### Which of the crystals of space group Cmmm has the wanted shear modulus

Task: pick out, from 11 crystals of space group Cmmm, one with a shear modulus of 47 GPa (within 3 GPa). The shear modulus comes from PBEsol runs in VASP 6.6.1, one crystal per run. From earlier calculations we have the volume per atom of all candidates. The table lists them.

| candidate | volume per atom (Å³) |
|---|---|
| Li2MnF4 | 11.18 |
| TiGe2SnO8 | 10.36 |
| BaSrHf2O6 | 13.93 |
| Sc2AlInN4 | 10.86 |
| NbAg | 16.91 |
| SnPb3S4 | 25.20 |
| ZrGe2SnO8 | 10.97 |
| Bi4TeSeO4 | 19.09 |
| Al2CoNi | 11.51 |
| TiTa | 17.02 |
| HfGe2SnO8 | 10.87 |

Among crystals of space group Cmmm, a larger volume per atom mostly goes with a lower shear modulus. We use this to choose the next candidate.

1. First up is Al2CoNi, with a result of 77 GPa.
2. A larger volume per atom should bring the value down. So we try BaSrHf2O6, at 13.93 Å³. The result is 103 GPa.
3. So BaSrHf2O6 moved us away from the target. The rule of thumb fails here, and the volume per atom is not the whole story. The search goes on. A larger volume per atom should bring the value down. So we try Bi4TeSeO4, at 19.09 Å³. The result is 37 GPa.
4. Drawing a straight line through the last two results suggests a volume per atom of about 18.31 Å³. Next is TiTa, which comes nearest with 17.02 Å³. It returns 43 GPa.
5. A straight line through the last two results puts the target at a volume per atom of about 15.64 Å³. Of the candidates left, NbAg comes nearest, at 16.91 Å³, and it gave 46 GPa.

That is the crystal we wanted. It took five runs.